One at a time, 12 crystals that contain antimony are calculated with HSEsol in VASP until one has a minimum direct gap of 3.05 eV, within 0.10 eV. The structures were relaxed beforehand with PBEsol. The table lists the known mean atomic mass of every candidate.

| candidate | structure | mean atomic mass (u) |
|---|---|---|
| Na3Sb | Fm-3m | 48 |
| SbO2 | Pna2_1 | 51 |
| In4Sb3P | P-43m | 107 |
| Al4SbAsP2 | Pmm2 | 46 |
| Sb2O3 | Pccn | 58 |
| Ru3OsSb8 | C2/m | 122 |
| In3Sb2As | I-4m2 | 110 |
| Ga3In2Sb5 | I-4m2 | 105 |
| GaIn4Sb2P3 | Cm | 87 |
| ZnSnSb2 | I-42d | 107 |
| AlSb | Pa-3 | 74 |
| CaSb2O6 | P-31m | 42 |

Among crystals that contain antimony, a higher mean atomic mass mostly goes with lower values of minimum direct gap, according to earlier results. The search uses this.

The first result, for AlSb, is 0.52 eV. Too low. Moving to a lower mean atomic mass, the next candidate is CaSb2O6 (42 u), which yields 4.74 eV. The last two results, joined by a straight line, suggest a mean atomic mass of about 55 u. Among the rest, Sb2O3 (58 u) is nearest. It gives 2.86 eV. Through the last two results, a straight line meets the target near a mean atomic mass of 56 u. SbO2, with 51 u, is closest of those left and gives 3.11 eV. Being close enough to 3.05 eV, this crystal ends the search.